I sought, among 12 crystals that contain indium, a crystal with a minimum direct gap of 2.04 eV within 0.06 eV. The minimum direct gap was computed with PBEsol in FLEUR MaX-R8.1, one candidate at a time. The geometries come from an earlier relaxation with r2SCAN. The candidates and their known mean atomic masses are as follows.

| candidate | structure | mean atomic mass (u) |
|---|---|---|
| Sc3Ga2InN6 | C2 | 39 |
| YSc4InN6 | P2/m | 39 |
| InS | Pnnm | 73 |
| ScAl2InN4 | I-4m2 | 34 |
| AlInO3 | Imma | 38 |
| InAlSb2 | P3m1 | 96 |
| Ga3In2P5 | R3m | 59 |
| AlInAs2 | R3m | 73 |
| InBN2 | P3m1 | 38 |
| LaYIn2O6 | P3m1 | 55 |
| ScAlIn2N4 | Cm | 45 |
| InSe | Pnnm | 97 |

For crystals that contain indium, previous results indicate that the minimum direct gap is mostly smaller when the mean atomic mass is higher. This tells me which candidate to take next.

A first calculation, for InAlSb2, gives 0.30 eV. As the value is too low, I went on to ScAl2InN4, whose mean atomic mass of 34 u is lower. The calculation gives 2.05 eV. That matches the target of 2.04 eV, and the search among the crystals is complete.